Calculations with revPBE+D3(BJ) in VASP determine the pressure at which the band gap of Al2GaBN4 (Pm) comes to 3.31 eV, within 0.02 eV. Structures used here come from an earlier relaxation with PBE. The available settings are limited to 0, 3, 6 and 12 GPa.

A first calculation at 0 GPa yields 3.21 eV.

An end-of-range setting was used first. Its value was too low, and only one direction was left open. The next run, at 6 GPa, gave 3.40 eV.

A straight line through the last two runs reaches the target at about 3.2 GPa. The nearest available setting, 3 GPa, gives 3.31 eV.

This lies within the tolerance of the target, so the search ends.